At what share of Ni replaced by Pt is the formation energy of YNi5 (P6/mmm) -0.30 eV/atom, to within 0.02 eV/atom? We find out with PBEsol calculations in Quantum ESPRESSO 7.5. Runs are possible only at 0, 60, 80 and 100 %.

The first try uses 100 % and yields -0.66 eV/atom. The first run uses the setting at one end of the range and gives a value that is too low. Only settings on one side remain, so 60 % comes next. It gives -0.60 eV/atom.

The last step helped but did not go far enough. We push on to 0 %, which gives -0.31 eV/atom. That is within the tolerance. The search ends after three runs.